This search uses PBE in CP2K 2026.2 to find the biaxial strain in the (001) plane at which TiTaVC3 (I4mm) reaches a volume per atom of 10.294 Å³ within 0.030 Å³. Only a fixed set of settings is available for the runs, namely -1.6, -0.8, 0, +0.8 and +1.6 %.

At 0 %, the starting point, the calculation yields 10.185 Å³. The result so far is too low. Since stretching a crystal usually gives it more volume, the next setting should lie on the side that corrects this, so we ran +0.8 %, which gave 10.314 Å³. That is close enough to the target of 10.294 Å³, and no further runs were needed. In total the search took two runs.